Goal: the biaxial strain in the (100) plane at which the Fermi velocity of YSi (Cmcm) reaches 4.070 ×10⁵ m/s, within 0.020 ×10⁵ m/s. Calculations use PBE in Quantum ESPRESSO. The choice is limited to -2.4, -1.2, 0, +1.2 and +2.4 %. Runs at other settings are not possible.

Run 1, at 0 %: 4.330 ×10⁵ m/s. The value lies above the target. A second run at -1.2 % should show the direction. It gives 4.418 ×10⁵ m/s. By a straight line through the last two results, the target lies near +3.5 %. +2.4 % is the closest setting available. It yields 4.060 ×10⁵ m/s. The value is within the tolerance. The target was 4.070 ×10⁵ m/s. Runs made: three runs.